Finding the biaxial strain in the (0001) plane that gives InGaZnO4 (R3m) a wanted density

We want to find the biaxial strain in the (0001) plane at which the density of InGaZnO4 (R3m) reaches 6.394 g/cm³, within 0.010 g/cm³. To answer this, we run calculations with r2SCAN+rVV10 in the unnamed code. Our runs are limited to the settings -1.6, -0.8, 0, +0.8 and +1.6 %.

At 0 %, our first run yields 6.446 g/cm³. So far the result is too high. We know that stretching a crystal usually lowers its density. This points to +1.6 %, which yields 6.343 g/cm³.

A straight line through the last two runs reaches the target at about +0.81 %. The nearest available setting is +0.8 %, which gives 6.393 g/cm³. The result falls within the tolerance, so no further run is needed.